Which biaxial strain in the (0001) plane brings the mean nearest-neighbour distance of Li2GeTeO6 (R3) to 1.9193 Å within 0.0010 Å? PBE runs in VASP decide it. Settings other than -1, 0, +1 and +2 % cannot be run.

The first setting, 0 %, gives 1.9284 Å. The result so far is too high, and stretching a crystal usually moves its atoms apart. -1 % is therefore next and gives 1.9197 Å. This lies within tolerance. No further runs are needed.